Calculations with LDA in VASP were used to establish the biaxial strain in the (001) plane at which ZrTiSe4 (I-4m2) attained a volume per atom of 23.63 Å³, with a tolerance of 0.06 Å³. The grid of settings comprised 0, +1.5, +3 and +4.5 % only.

The first run, at 0 %, gave 22.76 Å³.

The value obtained so far was too low. Since stretching a crystal usually gives it more volume, the next run used +1.5 %, which gave 23.21 Å³.

The straight line through the previous two runs crossed the target at about +2.9 %. At +3 %, the setting nearest to this, the value was 23.62 Å³.

This was within the tolerance, and the search ended.